The question is this. At what thickness of a film with (110) faces does the mean nearest-neighbour distance of BeTe (zinc blende) reach 2.406 Å, within 0.001 Å? We answer it with PBEsol calculations in Quantum ESPRESSO. Bear in mind that the runs are limited to 5.9, 9.9, 13.9 and 17.8 Å.

We start at 5.9 Å. The result is 2.382 Å. Starting at an extreme setting gave a value that was too low. Only one direction is now open. The next run uses 13.9 Å and returns 2.400 Å. Right direction, too small a step. The next run is at 17.8 Å, further on, and gives 2.406 Å. This meets the target of 2.406 Å. We stop here.